At what biaxial strain in the (10-10) plane does the volume per atom of GaSe (P6_3/mmc) come to 24.38 Å³, within 0.07 Å³? To find out, calculations were run with PET-OMat-S+D3(BJ) in UPET. Calculations are available only at the settings -1, 0, +1 and +2 %.

The search begins at +2 %, where the result is 25.41 Å³. The value so far is too high. Since stretching a crystal usually gives it more volume, the next run used +1 %, which gave 24.97 Å³. A straight line through the last two runs reaches the target at about −0.3 %. The nearest available setting is 0 %, which gives 24.55 Å³. The value moved toward the target without reaching it. Continuing in the same direction, a run at −1 % gives 24.18 Å³. Although the target of 24.38 Å³ lies between the results for −1 % and 0 %, which are adjacent settings, neither result is within the tolerance. Of the two, 0 % comes closest, giving 24.55 Å³. Interpolating linearly between them, the target would be reached at about −0.5 %.